To find the biaxial strain in the (0001) plane at which Ga3PN2 (P3m1) has a density of 5.484 g/cm³, within 0.010 g/cm³, a series of PBEsol calculations was run in VASP. Runs can be performed at -3, -2, -1 and 0 %, and at no settings in between.

The search begins at 0 %, with a result of 5.320 g/cm³. At this point the result is too low. It is known that stretching a crystal usually lowers its density. This points the search toward -2 %, where the value is 5.481 g/cm³. That value is close enough to the target of 5.484 g/cm³, and no further runs are needed.